The mean nearest-neighbour distance of Si3Sn (Fmm2) as a function of biaxial strain in the (001) plane

Calculations with r2SCAN in VASP are used to find the biaxial strain in the (001) plane at which the mean nearest-neighbour distance of Si3Sn (Fmm2) comes to 2.426 Å, to within 0.001 Å. Calculations are available only at -0.5, 0, +0.5 and +1 %.

Initially, a run is made at 0 %. It returns 2.418 Å. So far the result is too low. It is known that stretching a crystal usually moves its atoms apart. The search therefore moves to +1 %, and the result there is 2.426 Å. This satisfies the tolerance. The search therefore ends, having required two runs in total.